Finding a crystal with a wanted effective electron mass among crystals of four elements

There are 11 crystals of four elements to choose from, and the one wanted has an effective electron mass of 0.40 mₑ, to within 0.02 mₑ. Its effective electron mass is found by calculations with PBE in SIESTA, done for one candidate after another. For the relaxation of the crystal structures, PBEsol was used, a different method from the one behind these values. The band gap of each candidate is already known from earlier calculations and is listed in the table below.

| candidate | structure | band gap (eV) |
|---|---|---|
| YSc2Al3N6 | P2/m | 0.72 |
| AgAuRe2O8 | I-4 | 1.30 |
| AlB2PN2 | I-4m2 | 1.00 |
| ScAl6GaN8 | C2/m | 2.64 |
| Li4ScNbN4 | P2/m | 0.91 |
| HfSi2GeO8 | Pmm2 | 2.67 |
| Al5GaSbAs5 | Pm | 0.92 |
| RbYCdN2 | Ima2 | 0.37 |
| LaMg2TaN4 | I-4m2 | 0.37 |
| Ga4InAs2P3 | R3m | 0.93 |
| Sr2ZrSnO6 | I4/m | 4.00 |

Earlier results for crystals of four elements show that those with a larger band gap mostly also have a larger effective electron mass. This was used to guide the choice of candidates.

The first candidate is Al5GaSbAs5, and its effective electron mass comes out as 0.12 mₑ.

The value is too low. The next choice is therefore HfSi2GeO8, which has a larger band gap of 2.67 eV, and its result is 0.40 mₑ.

Since this lies within the tolerance, this crystal is the one being searched for.